### Candidate selection for a required maximum zone-centre phonon frequency without LO shift among crystals that contain lithium

Which of 12 crystals that contain lithium has a maximum zone-centre phonon frequency without LO shift of 439.57 cm⁻¹, within 9.00 cm⁻¹? Candidates are calculated one by one, using MACE-MPA-0 in MACE. The table below lists the bulk modulus of every candidate, as obtained in earlier calculations.

| candidate | structure | bulk modulus (GPa) |
|---|---|---|
| BaLiP | P-62m | 37.89 |
| LiScPb2O6 | P-31m | 123.37 |
| RbLi2Sb | Heusler | 26.93 |
| Li4ZnAg2Sn | R3m | 41.47 |
| LiAgBrCl | P4/mmm | 31.59 |
| Li3Pb | Fm-3m | 22.12 |
| Li4AlAgAu2 | R-3m | 52.93 |
| Li2O | antifluorite | 84.15 |
| LiCuBi2S6 | R3 | 57.17 |
| LiMgAuSn | F-43m | 61.30 |
| NaLiMn2S4 | Pm | 27.57 |
| Li2MnCoP2 | P-4m2 | 71.28 |

The selection draws on earlier results for crystals that contain lithium, in which a higher bulk modulus has mostly been accompanied by a higher maximum zone-centre phonon frequency without LO shift.

We began with Li4AlAgAu2, which gives 399.58 cm⁻¹. The value falls short of the target. We therefore moved to LiMgAuSn, whose bulk modulus is higher at 61.30 GPa, and obtained 277.66 cm⁻¹. LiMgAuSn departs from the rule of thumb, its result lying further from the target, so the bulk modulus alone is an imperfect guide. Next comes Li2O, chosen for its higher bulk modulus of 84.15 GPa because the last result was too low, and it yields 445.22 cm⁻¹. That matches the target of 439.57 cm⁻¹, so this is the crystal being looked for.